The question is which biaxial strain in the (0001) plane gives SiC (P3m1) a volume per atom of 10.47 Å³, within 0.03 Å³. It was answered by calculations with Tersoff in LAMMPS 22 Jul 2025. Bear in mind that we can only look at 0, +1, +2 and +3 %, since those are the settings for which runs can be done here.

Starting from 0 %, the first result is 10.09 Å³. The value so far is too low. Since stretching a crystal usually gives it more volume, the next setting to try is +2 %, which gives 10.46 Å³. This is within the tolerance of the target, so the search stops here after two runs.